This exercise finds the pressure giving LuTaO4 (P-4m2) a volume per atom of 10.619 Å³, within 0.020 Å³. All runs are PBEsol calculations in VASP. Only the settings 0, 1.5, 3, 4.5 and 6 GPa are available for runs.

Starting at 3 GPa gives 10.682 Å³. The value so far is too high. Since pressure lowers the volume per atom, the next run uses 6 GPa. It gives 10.537 Å³. From the last two runs, a linear estimate gives roughly 4.3 GPa. The nearest setting is 4.5 GPa, with a result of 10.608 Å³. The result lies within the tolerance, and the target of 10.619 Å³ is met after three runs.